The goal is to find which of 11 crystals that contain scandium has a volume per atom of 12.1 Å³, within 0.5 Å³. The volume per atom is calculated with PBE in GPAW, one candidate at a time.

Each candidate has a known mean atomic mass. These values are given below.

```json
[
  {"candidate": "ScInCdC2", "structure": "P-4m2", "mean atomic mass (u)": 59.24},
  {"candidate": "ScPbSe2", "structure": "P4/mmm", "mean atomic mass (u)": 102.52},
  {"candidate": "ScAuSn", "structure": "half-Heusler", "mean atomic mass (u)": 120.21},
  {"candidate": "Sc3Al2BN6", "structure": "P3m1", "mean atomic mass (u)": 23.64},
  {"candidate": "Sc3HfAl2Ga2", "structure": "C2/m", "mean atomic mass (u)": 63.35},
  {"candidate": "YSc2AlIn2N6", "structure": "C2", "mean atomic mass (u)": 43.29},
  {"candidate": "BaScSiH", "structure": "P-6m2", "mean atomic mass (u)": 52.84},
  {"candidate": "ScAlGaInN4", "structure": "P2/m", "mean atomic mass (u)": 39.06},
  {"candidate": "Sc2AlIn5", "structure": "I4/mmm", "mean atomic mass (u)": 86.37},
  {"candidate": "ScTi4Ta", "structure": "F-43m", "mean atomic mass (u)": 69.56},
  {"candidate": "NaLiSc2Te4", "structure": "P4/mmm", "mean atomic mass (u)": 78.78}
]
```

The choice of candidate follows earlier results. For crystals that contain scandium, the mean atomic mass and the volume per atom mostly rise together.

I started with BaScSiH. The calculation gives 22.7 Å³. The value lies above the target. A crystal with a lower mean atomic mass is therefore next. This is Sc3Al2BN6, at 23.64 u. The result is 11.9 Å³. The target of 12.1 Å³ is met within the tolerance. The search over crystals took two runs.